# Searching crystals that contain gallium for a target band gap

Among 13 crystals that contain gallium, we searched for one with a band gap of 0.488 eV, within 0.100 eV, calculating the band gap with rSCAN in GPAW 26.7.0 for one candidate at a time. Prior to these calculations, the structures were relaxed with PBEsol.

The following table contains the mean atomic mass of all candidates, which was known in advance.

| candidate | mean atomic mass (u) |
|---|---|
| Al2Ga3InN6 (P31m) | 38 |
| Ga2O3 (R-3c) | 37 |
| TaGaC2 (P6_3mc) | 69 |
| Al2GaSbP2 (I-4m2) | 51 |
| Y2GaInO6 (R3) | 46 |
| AlGaIn2O6 (P-6m2) | 42 |
| Ga2SbP (R3m) | 73 |
| Ga2O3 (R3m) | 37 |
| AlGaIn2S6 (P-6m2) | 52 |
| AlGa (CsCl type) | 48 |
| GaAlN2 (P4/mmm) | 31 |
| Zn2GaNiSb2 (P-4m2) | 84 |
| Ga3InO6 (R3) | 42 |

Among crystals that contain gallium, a higher mean atomic mass had mostly gone with a smaller band gap in earlier results, and this was used to select the next candidate.

First, 0.805 eV was obtained for AlGaIn2S6.

As the result was too high, Ga2SbP followed, with a higher mean atomic mass of 73 u. It gave 0.000 eV.

To raise the result, we selected TaGaC2, whose mean atomic mass of 69 u was lower, and obtained 0.774 eV.

The search terminated after three runs without identifying the wanted crystal. Its mean atomic mass was constrained by the results and the guiding rule to lie between 69 u and 73 u, yet the untried candidates all lay outside this range. The result closest to it was 0.774 eV, obtained for TaGaC2.